The question here is at which number of layers the minimum direct gap of SiS2 (P4_2/nmc) reaches 2.379 eV, within 0.010 eV, and we answer it with rSCAN calculations in GPAW. The crystal structures were relaxed beforehand with r2SCAN+D3(BJ), and these calculations start from those structures. What we have to work with is a fixed set of settings, namely 1, 2, 3 and 4 layers.

We start at 2 layers, which gives 2.412 eV.

That's above the target. Since one run can't tell us the direction, we add a run at 3 layers, which gives 2.384 eV.

That is within the tolerance of the target, so the search stops here.